### Finding the share of Li replaced by Na that gives LiNbO3 (C2/c) the wanted lattice parameter c

I want to find the share of Li replaced by Na at which LiNbO3 (C2/c) has a lattice parameter c of 11.0862 Å, to within 0.0600 Å. The runs use PBEsol in the unnamed code. The calculations can be set up at 0, 50, 75 and 100 %, and at no other settings.

The run at 50 % comes out at 10.6058 Å. The value is too low, but one point does not show the direction. I try 100 % next, which gives 11.1070 Å. That is close enough to the target of 11.0862 Å, and the search stops after two runs.